The search seeks, among 8 films that contain mercury, one with an electron affinity of 4.05 eV to within 0.02 eV, calculating each candidate in turn with LDA in PySCF 2.15.1. Before these calculations, the structures were relaxed with PBEsol.

Earlier calculations provide the band gap for every candidate, as shown below.

| candidate | crystal structure | film | band gap (eV) |
|---|---|---|---|
| CdHgTeS(11-20) | R3m | 8.7 Å | 0.871 |
| CdHgS2(100) | Pmn2_1 | 8.3 Å | 1.314 |
| HgS(10-10) | P3_221 | 11.9 Å | 1.402 |
| HgSe(11-20) | wurtzite | 4.3 Å | 1.498 |
| Hg5Se4S(11-20) | R3m | 6.5 Å | 0.657 |
| Hg2Pb3Te5(11-20) | – | 11 Å, Hg at the surface | 0.168 |
| Hg2SeS(110) | – | 9 Å, S at the surface | 0.565 |
| Hg2TeSe(110) | – | 9 Å, Te at the surface | 0.486 |

In earlier results for films that contain mercury, those with a larger band gap mostly showed a smaller electron affinity. Candidates are chosen with this in mind.

The first calculation, of Hg2Pb3Te5(11-20), yields 4.87 eV. To lower the result, HgS(10-10), with a larger band gap of 1.402 eV, is calculated next: 4.72 eV. The value is too high. HgSe(11-20) is calculated next, because its band gap of 1.498 eV is larger. The result is 4.06 eV. The search ends here, as this crystal fulfils the requirement.